This section asks which biaxial strain in the (0001) plane gives Al3As2P (P3m1) a volume per atom of 22.496 Å³, within 0.020 Å³. Each run is a PBE+D3(BJ) calculation in CP2K. Runs are only possible at the following settings: 0, +0.5, +1 and +1.5 %.

The search begins at 0 %, with a result of 21.994 Å³. It is well established that stretching a crystal usually gives it more volume. With the current value too low, the sensible next choice is +1 %, and it yields 22.325 Å³. A straight line through the last two runs reaches the target at about +1.52 %. The nearest available setting is +1.5 %, which gives 22.492 Å³. This meets the tolerance, and the search ends here, having taken three runs in total.

The following table brings together each of the runs described above, kept in their original order.

| strain (%) | volume per atom (Å³) |
|---|---|
| 0 | 21.994 |
| 1 | 22.325 |
| 1.5 | 22.492 |